Finding the pressure that gives Si4GeC5 (R3m) a target density

Which pressure brings the density of Si4GeC5 (R3m) to 3.97 g/cm³, within 0.01 g/cm³? The answer is sought with LDA in CP2K. Calculations are available only at the following settings: 0, 1.5, 3 and 6 GPa.

A first calculation at 0 GPa yields 3.93 g/cm³. So far the result is too low. It is known that pressure raises the density. The search therefore continues with 3 GPa and obtains 4.01 g/cm³.

The last two runs, joined by a straight line, point to about 1.5 GPa. The run at 1.5 GPa, the nearest setting, gives 3.97 g/cm³. That falls within the tolerance, which ends the search. It took three runs in total.